Picking one of the films that contain oxygen by its electron affinity

This search covers 12 films that contain oxygen. The aim is an electron affinity of 3.14 eV, within 0.10 eV, calculated with PBE+D3 in GPAW 26.7.0, one crystal after another. We take structures that were relaxed beforehand with PBEsol, not with the method of these calculations.

Below, the table gives each candidate with its band gap from earlier calculations.

| candidate | crystal structure | film | band gap (eV) |
|---|---|---|---|
| AlHO2(010) | Pnma | 7.1 Å | 3.96 |
| Ga2O3(100) | C2/m | 17.9 Å | 2.28 |
| Lu2O3(0001) | P-3m1 | 11.3 Å | 3.75 |
| Sn3PbO8(100) | Cmmm | 6.8 Å | 0.99 |
| BiAsO4(001) | I4_1/a | 11.6 Å | 2.49 |
| MgO(110) | rock salt | 17.9 Å | 2.20 |
| SnSiO4(100) | Pmn2_1 | 8.9 Å | 0.58 |
| Mg2ZnCdO4(11-20) | P3m1 | 5.0 Å | 1.82 |
| Li2AlGaO4(010) | C2/m | 4.3 Å | 2.02 |
| Al3Cu2AgO6(100) | C2/m | 6.5 Å | 0.22 |
| AgIO4(100) | I-42m | 10.4 Å | 0.55 |
| Bi2SeO2(101) | I4/mmm | 11.1 Å | 1.39 |

The choice follows a trend from earlier results: in films that contain oxygen, the band gap and electron affinity mostly move in opposite directions, so a larger band gap points to a smaller electron affinity.

1. MgO(110) goes first, with an electron affinity of 2.42 eV.
2. Below target, so a smaller band gap is next: Mg2ZnCdO4(11-20) (1.82 eV) gives 3.82 eV.
3. Linear estimate: a band gap of about 2.00 eV. Nearest remaining candidate: Li2AlGaO4(010) (2.02 eV). Result: 3.24 eV.

This crystal fits 3.14 eV, so the search closes after three runs.